At which strain along [100] under uniaxial stress does the volume per atom of NiRu (P4/mmm) come to 12.009 Å³, to within 0.008 Å³? This question is addressed through PBEsol calculations carried out in VASP 6.6.1. The available settings are limited to -1.5, 0, +1.5 and +3 %, and calculations at intermediate values are not possible.

The initial run was made at +1.5 % and produced 11.959 Å³. The value obtained so far is too low. Since stretching a crystal usually gives it more volume, the next run was made at +3 %, which gives 12.006 Å³. The result is within the tolerance, so no further runs are required.